Target mean nearest-neighbour distance among crystals that contain carbon

Goal: a mean nearest-neighbour distance of 2.2034 Å, within 0.0200 Å, among 12 crystals that contain carbon. One candidate per run, calculated with PBEsol in the unnamed plane-wave code. The mean atomic mass is available for all candidates beforehand:

| candidate | structure | mean atomic mass (u) |
|---|---|---|
| KIn2TlC2 | P-6m2 | 82.9 |
| NbAlC2 | R-3m | 36.0 |
| HfNbMoC | P-6m2 | 94.8 |
| YFeBC | P4mm | 41.9 |
| Zr2Nb2CN | P4mm | 65.7 |
| Ta2CrC3 | Immm | 75.0 |
| YNiBC | P4/nmm | 42.6 |
| Nb2SeC | Imm2 | 69.2 |
| TaAlMoC | P6_3mc | 79.0 |
| Mg2ZnC3N6 | C2/m | 19.5 |
| Ni2BC | Cc | 35.1 |
| HfWCN | P3m1 | 97.1 |

Within crystals that contain carbon, candidates with a higher mean atomic mass have mostly shown a larger mean nearest-neighbour distance in earlier results, which directs the selection.

The search starts with HfNbMoC, whose mean nearest-neighbour distance comes out as 2.3612 Å. The result lies above the target, so the search moves to a lower mean atomic mass. KIn2TlC2, at 82.9 u, gives 2.5490 Å. The step to KIn2TlC2 led away from the target, which shows that mean atomic mass is only a rough guide. The search proceeds. Since the value is too high, the next candidate is YNiBC, whose mean atomic mass is lower (42.6 u). Result: 1.8707 Å. Linear estimate: mean atomic mass of about 62.4 u. Nearest remaining candidate: Zr2Nb2CN (65.7 u), giving 2.2016 Å. The search stops here, since this crystal matches 2.2034 Å.